The goal is a minimum direct gap of 1.027 eV, within 0.005 eV, for Ba2In2O5 (Ima2). The setting to adjust is the strain along [100] under uniaxial stress, and each run uses PBEsol in GPAW. The settings that can be run are -2.25, -1.5, -0.75 and 0 %, and nothing in between.

Starting at 0 %, the result is 0.931 eV.

Since the starting setting was an extreme one and its result came out too low, the search can only move in one direction. Trying −0.75 % gives 0.964 eV.

The last two runs, joined by a straight line, point to about −2.18 %. At −2.25 %, the nearest setting available, the result is 1.029 eV.

This result lies within the tolerance, and the search ends here.